How the strain along [111] under uniaxial stress sets the band gap of AlB3N4 (P-43m)

We look for the strain along [111] under uniaxial stress that brings the band gap of AlB3N4 (P-43m) to 4.93 eV, with a tolerance of 0.01 eV. The calculations use HSE06@PBE as implemented in GPAW. The structures used here come from a prior relaxation with PBE. Runs can be carried out at 0, +1.5, +3 and +4.5 % but not in between or beyond these settings.

A first calculation at 0 % yields 4.99 eV. With the first run already at an end of the range and its value too high, there was just one direction left to go. Moving that way to +3 % gave 4.88 eV. A linear estimate through the two most recent results points to about +1.6 %. At +1.5 %, the nearest setting available, we get 4.94 eV. With 4.94 eV at +1.5 %, the target of 4.93 eV is reached, after three runs.